We search 11 crystals that contain bismuth for one with a band gap of 0.499 eV, within 0.050 eV, and calculate each candidate in turn with optB88-vdW in SIESTA 5.4.2. The following table gives the formation energy of the candidates, taken from earlier calculations.

```
candidate	structure	formation energy (eV/atom)
Ni2SnBi	P-3m1	0.055
BaSrNbBiO6	I-4	-2.833
CuBiCl4	C2/m	-1.072
MnBi2Se4	R-3m	-0.416
Ge2BiSb3Te8	C222	-0.003
GeBiSbTe4	Cm	-0.168
Bi4Te3Se2S	Pm	-0.335
AgBiCl4	C2/m	-1.132
Bi2SeS2	P2/m	-0.569
GeBiSbSe4	Cm	-0.339
Sr2TiBiO6	P4/mmm	-2.708
```

We choose candidates using a trend from earlier results for crystals that contain bismuth: where the formation energy is higher, the band gap is mostly smaller.

The first candidate is Bi2SeS2, and its band gap comes out as 0.320 eV.

We need a higher result, so we take CuBiCl4, with a lower formation energy of -1.072 eV/atom. The calculation gives 0.392 eV.

Too low, so we pick AgBiCl4, with a lower formation energy of -1.132 eV/atom, and get 1.325 eV.

We close the search with three runs done and no hit. The wanted crystal should have a formation energy between -1.132 eV/atom and -1.072 eV/atom, according to the results and the search rule, but the list of untried candidates holds none in that range. The closest value belongs to CuBiCl4, at 0.392 eV.